This entry searches 11 crystals of space group P3m1 for a volume per atom of 16.046 Å³, within 0.600 Å³. Each candidate is calculated in turn with MACE-MPA-0 in MACE. For all candidates, the mean atomic mass is known in advance. It is listed here.

```
candidate       mean atomic mass (u)
CdCu7O8                           43
MgZn2HgO4                         52
GaAuTe2                          130
La5YO9                            62
Zr5NbC3N3                         52
Ge3Pb2C                          107
In2Co3Cu3Ag3Pd                    86
ZrTiN2                            42
Cd2HgSeS2                         95
MnZnSe2                           70
CuAgSnBi                         125
```

For crystals of space group P3m1, the mean atomic mass and the volume per atom mostly rise together. Earlier results show this. The choice of the next candidate follows it. The first candidate is In2Co3Cu3Ag3Pd. Its volume per atom comes out at 16.714 Å³. Above the target. The search turns to MnZnSe2, whose mean atomic mass is 70 u, a lower value. Its result is 24.944 Å³. MnZnSe2 did not behave as the rule of thumb expects. Its result went further from the target. So the mean atomic mass alone does not decide. Since that is too high, ZrTiN2 is run next for its lower mean atomic mass (42 u). It gives 10.905 Å³. The result is below the target. The next candidate should have a higher mean atomic mass. La5YO9, at 62 u, gives 16.087 Å³. The crystal meets the target. No further candidates are needed.